Goal: find the biaxial strain in its plane that brings the mean nearest-neighbour distance of NbBiSe2S2 (single layer) to 2.524 Å within 0.001 Å, using PBEsol calculations in GPAW. My runs are limited to 0, +1.5, +3 and +4.5 %.

My first setting was 0 %, which gives 2.516 Å. Status: the value is too low. From physics, stretching a crystal usually moves its atoms apart. I therefore ran +3 % next, which returned 2.524 Å. This value is acceptable, and I stopped the search.